This memo describes a search for the strain along [0001] under uniaxial stress at which GaInSb2 (R3m) has a uniaxial stress of -0.7 GPa, with a tolerance of 0.2 GPa. The calculations use PBE in VASP. Calculations are available only at the following settings: -2.4, -1.2, +1.2 and +2.4 %.

An initial run is made at -2.4 % and gives -1.7 GPa. At this stage the result is too low. It is known that more stretching needs more tensile stress. The search therefore moves to +1.2 %, where the value is 0.9 GPa.

Using a linear estimate from the last two runs, the target lies at about -1.0 %. The nearest available setting, -1.2 %, gives -0.8 GPa. This satisfies the tolerance, and the search is concluded.